The band gap of WSe2 (P6_3/mmc) as a function of biaxial strain in the (0001) plane

At which biaxial strain in the (0001) plane does the band gap of WSe2 (P6_3/mmc) come to 0.824 eV, within 0.010 eV? We answer this with PBE calculations in FLEUR. All structures used here were relaxed beforehand with PBE+D3(BJ). Calculations are available only at 0, +1.5, +3 and +4.5 %.

Starting at 0 %, we obtain 0.867 eV. The first run sat at the edge of the available settings and exceeded the target. The search therefore moved inward to +1.5 %, where the result was 0.855 eV. The linear estimate from the last two runs places the target near +5.4 %. We run at +4.5 %, the closest available setting, and obtain 0.593 eV. With the target bracketed by +1.5 % and +4.5 %, the next calculation is at +3 %, yielding 0.819 eV. With this, the search for 0.824 eV is complete after four runs.